This section describes a search for the biaxial strain in the (001) plane that brings the in-plane stress of NbIr2BiS8 (Pmn2_1) to 4.076 GPa, within a tolerance of 0.400 GPa. All runs used r2SCAN+D3(BJ) in the unnamed plane-wave code. The setting can take only the values -2, -1, +1 and +2 %, and no other values were available for the calculations.

At +1 %, the first calculation yields 1.993 GPa.

Our value is too low. We know that more stretching needs more tensile stress, so the next setting to try is +2 %, and it yields 3.833 GPa. This is within the tolerance of the target, and the search ends here.